For HgS (P3_221), I searched for the pressure that gives a volume per atom of 24.13 Å³, within 0.10 Å³. The runs used optPBE-vdW in VASP 6.6.1. The runs are limited to 0, 0.5, 1, 1.5 and 2 GPa.

I started at 0 GPa. That gives 26.41 Å³. The current value is too high. The relevant fact here is that pressure lowers the volume per atom. Following it, the next setting is 0.5 GPa. That run gives 25.64 Å³. From the last two runs, a linear estimate gives about 1.48 GPa. The closest available choice is 1.5 GPa. The result there is 24.52 Å³. A linear estimate through the last two runs points to about 1.85 GPa. 2 GPa is the nearest setting available, and it gives 24.08 Å³. That is close enough to the target of 24.13 Å³, and I stopped there.